### Finding the biaxial strain in the (0001) plane that gives AlGa4P5 (R3m) a chosen band gap

We want the band gap of AlGa4P5 (R3m) to come to 1.393 eV, within 0.010 eV, and ask which biaxial strain in the (0001) plane achieves this. The answer comes from LDA calculations in VASP. The choice is restricted to -2.25, -1.5, -0.75 and 0 %, since these are the only settings at which a run can be made.

The first run, at -1.5 %, gives 1.232 eV.

The value is too low, but from one run we cannot tell the direction. So we try -0.75 %, which gives 1.323 eV.

The last two points, joined by a straight line, reach the target at about -0.17 %. At 0 %, the nearest setting, the result is 1.393 eV.

That is close enough to the target of 1.393 eV, so we stop.

Here are all the runs from this section, arranged in the order in which they were performed.

| strain (%) | band gap (eV) |
|---|---|
| -1.5 | 1.232 |
| -0.75 | 1.323 |
| 0 | 1.393 |